Selection from crystals of space group P4/mmm that contain selenium on the basis of bulk modulus

This memo sets out a search among 13 crystals of space group P4/mmm that contain selenium for a bulk modulus of 59 GPa within 3 GPa, calculating one candidate at a time with SevenNet-0 in SevenNet. Earlier calculations give the following values of volume per atom for the candidates.

```
candidate  volume per atom (Å³)
Zn2TeSe                   21.70
CaOsSeO2                  16.14
GePb3Se4                  28.55
SnPb3Se4                  29.53
LaTiSeO2                  16.56
NaInSe                    33.05
Cd2TeSe                   26.52
CdGeSe2                   23.20
Hg2TeSe                   26.95
SrEuSe2                   30.37
Sr6SeCN2                  26.01
TiPbSeO2                  16.38
In2TeSe                   28.79
```

Among crystals of space group P4/mmm that contain selenium, a larger volume per atom has generally gone with a lower bulk modulus in earlier results, and the search is steered accordingly.

The first candidate is SrEuSe2, with a bulk modulus of 43 GPa.

Next comes GePb3Se4, chosen for its smaller volume per atom of 28.55 Å³ because the last result was too low, and it yields 44 GPa.

The value falls short of the target. We therefore moved to Cd2TeSe, whose volume per atom is smaller at 26.52 Å³, and obtained 54 GPa.

The straight line through the two latest results meets the target at a volume per atom of about 25.50 Å³. Among the remaining crystals Sr6SeCN2, with 26.01 Å³, is closest, and its result is 43 GPa.

Contrary to the rule of thumb, Sr6SeCN2 took the value further from the target, which shows that more than the volume per atom is involved. Next comes CdGeSe2, chosen for its smaller volume per atom of 23.20 Å³ because the last result was too low, and it yields 58 GPa.

That matches the target of 59 GPa, so this is the crystal being looked for.